The workflow varies the biaxial strain in its plane for TaS2 (single layer). It stops when the calculated minimum optical phonon frequency is within 1.0 cm⁻¹ of 221.4 cm⁻¹. All runs use PBEsol in GPAW. Calculations are restricted to the settings -2.4, -1.2, 0, +1.2 and +2.4 %.

Run one uses 0 %. It yields 226.7 cm⁻¹.

The result lies above the target. The direction of change is not yet known. The next run, at -2.4 %, gives 235.1 cm⁻¹.

The last two results define a straight line. This line meets the target at about +1.5 %. The next run uses the nearest setting, +1.2 %, and gives 220.9 cm⁻¹.

This value lies within the tolerance. The search is complete after three runs.